We have been working through 10 crystals of the CsCl type to find one with a shear modulus of 104.77 GPa, within 3.00 GPa, by calculating the shear modulus of each candidate in turn with EAM in LAMMPS 22 Jul 2025.

Earlier calculations have already given the mean nearest-neighbour distance for every candidate, and these values are collected in the following table.

```
candidate,mean nearest-neighbour distance (Å)
ZrCu,2.763
AgMo,2.774
TiPd,2.793
TiPt,2.787
TiNi,2.639
AlCo,2.422
TiCu,2.672
TiAu,2.863
FeCo,2.454
CoW,2.615
```

Within crystals of the CsCl type, earlier results show the mean nearest-neighbour distance and the shear modulus moving in opposite directions for the most part, with a larger mean nearest-neighbour distance mostly meaning a lower shear modulus, and this informed the order of the search.

We began with CoW and obtained a shear modulus of 93.09 GPa. With the value below the target, we moved to FeCo, whose mean nearest-neighbour distance of 2.454 Å is smaller, and found 68.39 GPa. Contrary to the trend we had relied on, FeCo moved the result away from the target, which tells us that more than the mean nearest-neighbour distance is at work. We went on with the search. Since the value lay below the target, the next candidate was AlCo, which has a smaller mean nearest-neighbour distance of 2.422 Å, and its calculation returned 106.63 GPa. That matches the target of 104.77 GPa, and the search was complete.